The question was at which biaxial strain in the (001) plane the band gap of CuBS2 (I-42d) would come to 1.93 eV, with a tolerance of 0.02 eV. Calculations with PBEsol in GPAW 26.7.0 were used to answer it. Runs were limited to -2.4, -1.2, 0, +1.2 and +2.4 %, and the answer was sought among these settings only.

We started at +2.4 %, which gave 1.63 eV. The opening run sat at one end of the range of settings, and its result was too low. That left settings on one side only, and the run at +1.2 % that followed gave 1.71 eV.

Drawing a straight line through the last two results gave about -2.1 % for the target. The run at -2.4 %, the nearest possible setting, gave 2.02 eV. From the last two runs, a linear estimate placed the target near -1.4 %. We used the closest available setting, -1.2 %, and obtained 1.93 eV. With this result inside the tolerance, the search was complete after four runs.